## Tuning the volume per atom of TaMo3Se8 (P-6m2) by biaxial strain in the (0001) plane

The question is at which biaxial strain in the (0001) plane the volume per atom of TaMo3Se8 (P-6m2) reaches 20.4 Å³, within 0.1 Å³. Calculations with rev-vdW-DF2 in VASP answer it. Each run must use one of the settings -1.6, -0.8, 0, +0.8 and +1.6 %.

The search starts at 0 %. The value there is 20.9 Å³. The value so far is too high. It is known that stretching a crystal usually gives it more volume. The next setting is chosen on the side this points to. That setting is −1.6 %. It gives 20.4 Å³. This value counts as a match for the target of 20.4 Å³. The search ends here.